This section searches for the strain along [001] under uniaxial stress that brings the density of Nb5Co4W (P4/mmm) to 10.083 g/cm³, to within 0.005 g/cm³, using r2SCAN calculations in the unnamed plane-wave code. Calculations can be run only at the settings -0.75, 0, +0.75 and +1.5 %, so the answer has to be taken from among these values.

The first run, at 0 %, gives 10.050 g/cm³. It is known that stretching a crystal usually lowers its density. As the value obtained so far is too low, the search moves to -0.75 %, and the result there is 10.081 g/cm³. At -0.75 %, the value of 10.081 g/cm³ meets the target of 10.083 g/cm³, after two runs.